To find a crystal among 12 crystals of space group I4mm with a density of 7.676 g/cm³ to within 0.300 g/cm³, sequential PET-OMat-S calculations were carried out in UPET 0.3.1.

The following table contains the mean atomic mass of all candidates, which was known in advance.

```json
[
  {"candidate": "TiCoNiSi6", "mean atomic mass (u)": 37},
  {"candidate": "LaAl3Au", "mean atomic mass (u)": 83},
  {"candidate": "HfW2Si3Ge3", "mean atomic mass (u)": 94},
  {"candidate": "FeNiPt", "mean atomic mass (u)": 103},
  {"candidate": "Mg2SnSe2S", "mean atomic mass (u)": 60},
  {"candidate": "ZrHfNbN3", "mean atomic mass (u)": 67},
  {"candidate": "Hf4Ti3C3N4", "mean atomic mass (u)": 68},
  {"candidate": "NaLaVO4", "mean atomic mass (u)": 40},
  {"candidate": "Fe2CoPd2", "mean atomic mass (u)": 77},
  {"candidate": "Sc3AlInN5", "mean atomic mass (u)": 35},
  {"candidate": "Hf2NbCN2", "mean atomic mass (u)": 82},
  {"candidate": "HfTi3NbN5", "mean atomic mass (u)": 49}
]
```

Among crystals of space group I4mm, a higher mean atomic mass had mostly gone with a higher density in earlier results, and this was used to select the next candidate.

First, 11.550 g/cm³ was obtained for Hf2NbCN2.

Since the value exceeded the target, the next candidate was chosen with a lower mean atomic mass. The calculation for HfTi3NbN5 (49 u) yielded 7.726 g/cm³.

This value fell within the tolerance, so the crystal was accepted and the search was concluded.